# Lattice parameter c of TiTaVGe3 (Imm2) as a function of pressure

The question here is at which pressure the lattice parameter c of TiTaVGe3 (Imm2) reaches 10.494 Å, within 0.020 Å. We answer it with calculations using r2SCAN in VASP. Calculations are available only at the following settings: 0, 5, 10 and 15 GPa.

Starting at 10 GPa, we obtain 10.604 Å.

At this point the result is too high. It is known that pressure usually shortens the lattice parameters. The search therefore continues with 15 GPa, and the value becomes 10.501 Å. The result lies within the tolerance, and no further runs are needed.